At which thickness of a film with (10-10) faces does the band gap of AlAs (wurtzite) come to 1.503 eV, within 0.030 eV? We answer this with PBE calculations in VASP. Only the following settings can be computed: 3.5, 7, 10.5 and 14 Å.

First run: at 7 Å, the value is 1.615 eV. The value is too high. With one run, the direction is unclear. We add a run at 10.5 Å, with result 1.570 eV. The last step went the right way but not far enough. So the next run is at 14 Å, further on. It gives 1.484 eV. This is within the tolerance. The search ends.